### Finding the biaxial strain in its plane that gives WPI (single layer) a target minimum optical phonon frequency

At which biaxial strain in its plane does the minimum optical phonon frequency of WPI (single layer) reach 92.69 cm⁻¹, within 1.00 cm⁻¹? You answer this with PBE calculations in the unnamed code. For this task, you pick your runs from -3, -1.5, 0, +1.5 and +3 % and from nothing else.

At 0 %, the first calculation yields 81.83 cm⁻¹.
Too low, and with only one point you cannot tell the direction. The next run, at +1.5 %, gives 75.91 cm⁻¹.
Drawing a straight line through the last two results puts the target near -2.8 %. The run at -3 %, the nearest setting, gives 93.25 cm⁻¹.
The value is within the tolerance, and the search ends after three runs.